Search over biaxial strain in the (110) plane for a prescribed strain normal to the plane of B2AsN (P-4m2)

This search determines the biaxial strain in the (110) plane that brings the strain normal to the plane of B2AsN (P-4m2) to -0.33 %, within 0.07 %. Calculations use GFN1-xTB and are performed in tblite. Runs are available only at the following settings: -1, -0.5, +0.5 and +1 %.

Run 1, at -1 %: 0.67 %. As a crystal that is stretched in a plane usually gets thinner across it, a value that is too high indicates on which side to continue. The next run uses +0.5 % and yields -0.32 %. This meets the target within the tolerance, which concludes the search.